The lattice parameter c of Zn5SeS4 (R3m) should come to 46.7635 Å, within 0.1000 Å. I searched for the pressure that does this, using PBEsol in VASP. We can only run it at 0, 3, 6 and 12 GPa.

First I tried 0 GPa. The result was 46.9823 Å.

The value is too high. From physics, pressure usually shortens the lattice parameters. So the next run uses 6 GPa. The result is 45.9731 Å.

The runs at 0 GPa and 6 GPa bracket the target. Next was 3 GPa, in between. That gave 46.4346 Å.

I could not reach 46.7635 Å. The neighbouring settings 0 GPa and 3 GPa bracket it, but both results are outside the tolerance. 0 GPa is closest, with 46.9823 Å. A straight line between them crosses the target near 1.2 GPa.